Which of the films that contain selenium has the wanted electron affinity

Among 10 films that contain selenium, which one reaches an electron affinity of 5.383 eV, to within 0.050 eV? Candidates are calculated one by one with r2SCAN+D3(BJ) in VASP. Before these calculations, all structures were relaxed with PBE.

The following table shows the band gap of the candidates, as obtained in earlier calculations.

<table>
<tr><th>candidate</th><th>crystal structure</th><th>film</th><th>band gap (eV)</th></tr>
<tr><td>CdHg4Se5(100)</td><td>I-4m2</td><td>8.9 Å</td><td>0.9</td></tr>
<tr><td>MgCd4Se5(11-20)</td><td>R3m</td><td>8.7 Å</td><td>2.0</td></tr>
<tr><td>GeSe2(110)</td><td>I-42d</td><td>12.9 Å</td><td>1.7</td></tr>
<tr><td>BiSb3Te5Se(010)</td><td>Cm</td><td>6.4 Å</td><td>0.3</td></tr>
<tr><td>Bi2Sb2Te3Se3(010)</td><td>Cm</td><td>8.4 Å</td><td>1.3</td></tr>
<tr><td>HgCdSe2(11-20)</td><td>–</td><td>9 Å, Se at the surface</td><td>1.3</td></tr>
<tr><td>Ge5Se4O6(0001)</td><td>–</td><td>10 Å, Se at the surface</td><td>0.2</td></tr>
<tr><td>CdHgSeS(11-20)</td><td>–</td><td>9 Å, S at the surface</td><td>1.4</td></tr>
<tr><td>Mg2SeS(11-20)</td><td>P3m1</td><td>12.5 Å</td><td>3.6</td></tr>
<tr><td>In2SeS2(100)</td><td>C2</td><td>19.8 Å</td><td>0.8</td></tr>
</table>

For films that contain selenium, earlier results suggest that a larger band gap mostly goes with a smaller electron affinity, and the choice of candidates follows this.

HgCdSe2(11-20) is calculated first and gives 4.578 eV. The value falls short, so I move to BiSb3Te5Se(010), where the band gap is smaller (0.3 eV). It gives 4.666 eV. Since the value is too low, a smaller band gap is needed. Ge5Se4O6(0001) has 0.2 eV and gives 5.412 eV. The search is complete after three runs, since this crystal is the one that was looked for.